Among 15 crystals of four elements, the search looks for a formation energy of -0.841 eV/atom, within 0.100 eV/atom. Each candidate is calculated in turn with PBEsol in the unnamed code.

Candidates and their mean nearest-neighbour distance, known from earlier calculations:

```
candidate     structure  mean nearest-neighbour distance (Å)
Ca3ZrHf2O9       P4/mmm                                2.207
TaNbMo4P6            Cm                                2.451
MnFe2Pd8Pt         Pmm2                                2.693
MnFe2Co3Ni2        Pmmm                                2.431
Ni4Pd4Si5Ge3         Pm                                2.344
LaScAl2O6         I-42m                                1.971
Y3Al3In2N8           Cm                                2.170
ZrHfNb2N4          Cmmm                                2.216
TaNbRuO6           C2/m                                1.983
Sr2ScNbO6          Pmm2                                2.093
SrMgTi2O6         Fm-3m                                2.083
SiGe2PbN4           I-4                                1.956
Ta3Mo3CN5            P2                                2.182
LuY2ScO6             Cm                                2.124
Hg3SnTe2S2       P4/mmm                                2.852
```

Among crystals of four elements, a larger mean nearest-neighbour distance has mostly gone with a higher formation energy in earlier results, and the choice follows this. The first candidate is Sr2ScNbO6. Its formation energy comes out at -3.154 eV/atom. That is too low, so a crystal with a larger mean nearest-neighbour distance is next: TaNbMo4P6, at 2.451 Å. It gives -0.850 eV/atom. This is the crystal that was sought, and the search ends.